For Al2Co4Si3Ge (Cm), which pressure gives a volume per atom of 11.852 Å³, within 0.050 Å³? We answer this with calculations in VASP 6.6.1, using optPBE-vdW. Calculations can be run only at the following settings: 0, 5, 10 and 15 GPa.

The search starts at 0 GPa. The result there is 12.820 Å³.

As things stand the result is too high. We know that pressure lowers the volume per atom, and this points towards 10 GPa. That setting gives 12.129 Å³.

A linear estimate from the last two runs puts the target at roughly 14.0 GPa. We therefore run at 15 GPa, the closest available setting, and obtain 11.850 Å³.

The value lies inside the tolerance, so the search finishes with three runs.